# Finding a crystal with a given minimum direct gap among crystals that contain lead

Which of 15 crystals that contain lead has a minimum direct gap of 1.4 eV, within 0.1 eV? I calculate the minimum direct gap with r2SCAN in VASP 6.6.1, one candidate at a time.

The table gives the volume per atom of each candidate, taken from earlier calculations.

```
candidate,structure,volume per atom (Å³)
Sr2ZrPbO6,Fm-3m,14.691
BaZr2PbO6,Pmm2,14.801
SnPb4Te3S2,R-3m,30.892
Nb2Pb4O9,P-3m1,15.937
Cd5PbS6,Cm,26.888
Pb4Se3S,P4/mmm,28.817
Cd4PbSe5,C2/m,24.182
MgPb4Se2S3,Cm,26.140
Cd4Pb2Se3S3,P3m1,30.244
SnPbTeS,R3m,29.379
Pb4SeS3,Pmmm,27.363
BaZr2PbO6,I-42m,14.512
CaZr2PbO6,P4/mmm,14.156
HfPbO3,I4/mcm,13.798
BaTiPbO4,I4mm,15.017
```

For crystals that contain lead, earlier results link a larger volume per atom to a lower value of minimum direct gap in most cases. I pick candidates with this in mind.

I start with SnPbTeS, which gives 0.4 eV. Too low, so I move to a smaller volume per atom and pick Cd4PbSe5 (24.182 Å³). The result is 1.3 eV. This crystal meets the target, and I end the search.